### Screening crystals that contain chlorine by volume per atom

This page tracks a search among 10 crystals that contain chlorine. The goal is a volume per atom of 13.680 Å³, give or take 0.900 Å³. Candidates are calculated one by one with PET-MAD-S 1.6 in UPET.

The table below gives the known mean atomic mass of each candidate.

| candidate | structure | mean atomic mass (u) |
|---|---|---|
| K4Br3Cl | Pm-3m | 53.94 |
| LaCuSbCl | R3m | 89.92 |
| Cs2AgAsCl6 | Fm-3m | 66.13 |
| LiAgCl3 | R3c | 44.23 |
| InAgAsCl | P3m1 | 83.27 |
| Cs2SnPbCl6 | Fm-3m | 80.44 |
| CaH2CClO3 | C2/m | 17.19 |
| CsRbYTlCl6 | F-43m | 72.44 |
| Rb3BrCl2 | P-6m2 | 67.87 |
| Cd2AsCl | R3m | 83.80 |

The choice is guided by earlier results for crystals that contain chlorine. They show that a higher mean atomic mass mostly comes with a larger volume per atom.

We start with CsRbYTlCl6. The result is 36.372 Å³. Above target. The next choice is LiAgCl3, with a lower mean atomic mass of 44.23 u. Its result is 21.200 Å³. Since the value is too high, we look for a lower mean atomic mass. CaH2CClO3 has 17.19 u. It gives 11.840 Å³. After three runs, the search ends without a match. The results point to a mean atomic mass between 17.19 u and 44.23 u for the wanted crystal. No candidate left to try has a mean atomic mass in that window. The nearest value came from CaH2CClO3, with 11.840 Å³.